## Adjustment of pressure to reach a specified density for ZnH6C2 (P2_1/c)

The pressure required for the density of ZnH6C2 (P2_1/c) to reach 1.995 g/cm³, within a tolerance of 0.010 g/cm³, is located by a series of r2SCAN+D3(BJ) runs in the unnamed code. The accessible settings were limited to 0, 0.5, 1 and 2 GPa, and no intermediate values were considered.

An initial run at 2 GPa yields 2.189 g/cm³.

0.5 GPa was tried next, because the value so far was too high and pressure raises the density. It gave 1.998 g/cm³. The target of 1.995 g/cm³ is thus met within the tolerance, and no further runs were required.